**Adjusting biaxial strain in the (0001) plane to reach a chosen density of states near the Fermi level for PtSeS (P3m1)**

The question is at what biaxial strain in the (0001) plane the density of states near the Fermi level of PtSeS (P3m1) reaches 0.228 states/eV per atom, to within 0.007 states/eV per atom. It is answered by calculations with rev-vdW-DF2 in VASP. Runs can only be done at -1.5, 0, +1.5 and +3 %. Nothing in between is available.

The first run, at +3 %, gives 0.251 states/eV per atom. As the opening run used the end-most setting and the result was too high, the search can only go one way from here. +1.5 % gave 0.233 states/eV per atom. This meets the target of 0.228 states/eV per atom to within the tolerance, and the search ends.